## Search among crystals of space group R3m for a given minimum direct gap

A crystal with a minimum direct gap of 1.59 eV (tolerance 0.10 eV) is sought among 12 crystals of space group R3m. Each candidate is calculated in turn, using SCAN in VASP 6.6.1. The calculations used structures previously relaxed with LDA.

For every candidate the mean atomic mass is known beforehand. It is given below.

| candidate | mean atomic mass (u) |
|---|---|
| SiC | 20 |
| Al3BAs4 | 49 |
| Al3BP4 | 27 |
| Hf2AgIrSn2 | 149 |
| HgPbSeS | 130 |
| Sc2AlGa2N5 | 33 |
| CaHfO2F2 | 48 |
| Zn5TeSe4 | 77 |
| B2PN | 17 |
| AlGa2In2N5 | 47 |
| GaBSbAs | 69 |
| Mg4Se3S | 46 |

In earlier results for crystals of space group R3m, the minimum direct gap is mostly smaller where the mean atomic mass is higher. This was taken as a guide for the search among crystals of space group R3m. For Hf2AgIrSn2, taken first, the minimum direct gap is found to be 1.41 eV. Too low. Next is Zn5TeSe4, whose mean atomic mass is lower (77 u). Result: 1.00 eV. Departure from the rule of thumb at Zn5TeSe4: the result moved away from the target. More than the mean atomic mass is involved. The search is continued. Since the result is too low, GaBSbAs follows, its mean atomic mass being lower at 69 u. It gives 1.05 eV. Below target, hence a candidate with a lower mean atomic mass: Al3BAs4 (mean atomic mass 49 u) gives 0.69 eV. Al3BAs4 does not follow the rule of thumb: its result moved away from the target. Factors besides the mean atomic mass matter. Search continued. Since the result is too low, Al3BP4 follows, its mean atomic mass being lower at 27 u. It gives 1.54 eV. This matches the target within the tolerance, and the search ends with this crystal.